Thickness of a film with (311) faces needed for a target mean nearest-neighbour distance of Al2Pd (antifluorite)

The question is at which thickness of a film with (311) faces the mean nearest-neighbour distance of Al2Pd (antifluorite) comes to 2.5029 Å, within 0.0030 Å. The runs use r2SCAN in GPAW. The choice of setting is limited to 3.6, 5.3, 7.1 and 8.9 Å.

The search starts at 5.3 Å. The result is 2.4801 Å. This is too low. The direction is not yet known, so a second run is made at 7.1 Å. It gives 2.4884 Å.

Right direction, too short a step. Next run further on, at 8.9 Å: 2.5014 Å. This matches 2.5029 Å within the tolerance. The search stops after three runs.